At what share of Se replaced by S does Cd4TeSe3 (Cm) reach a density of 5.263 g/cm³, to within 0.030 g/cm³? To find out, we run LDA calculations in CP2K at several settings. The settings available for a run are 0, 33.3, 66.7 and 100 %, and nothing in between.

To begin, we calculate at 0 %. The result is 5.831 g/cm³. With the first run at the end of the range already too high, every remaining candidate lies on one side. The workflow picks 66.7 % and obtains 5.478 g/cm³. The direction is right and the step was too short. Going on to 100 %, we get 5.277 g/cm³. This is within the tolerance of the target, so the search stops here.